**Finding the strain along [0001] under uniaxial stress at which CuAgAu4Sn6 (P3m1) reaches a target mean nearest-neighbour distance**

Calculations with PBEsol in VASP were used to determine the strain along [0001] under uniaxial stress at which CuAgAu4Sn6 (P3m1) attains a mean nearest-neighbour distance of 2.750 Å, within 0.001 Å. Within this study, runs can be made at 0, +0.5, +1 and +1.5 % and at no other setting.

At +1.5 %, the initial calculation yields 2.762 Å.

At this stage the result was too high. It is known that stretching a crystal usually moves its atoms apart, so +0.5 % was chosen next, giving 2.750 Å.

The result agrees with the target of 2.750 Å within the tolerance, so the search stopped here.